Using rVV10 in the unnamed plane-wave code, I searched for the share of Sn replaced by Ge at which SnO (P4/nmm) has a mean nearest-neighbour distance of 2.1751 Å, to within 0.0050 Å. The available runs cover 0, 25, 50, 75 and 100 % and nothing in between.

I start at 0 % and get 2.2671 Å. My first run used a setting at one end of the available range, and the value came out too high. That left only the settings on one side. I ran 50 % next, and it gave 2.1610 Å. The runs at 0 % and 50 % bracket the target. Next is 25 %, between the two: 2.1744 Å. That is within the tolerance, so I ended the search here after three runs. By interpolation between runs, the value would be exactly 2.1751 Å at about 24.8 %.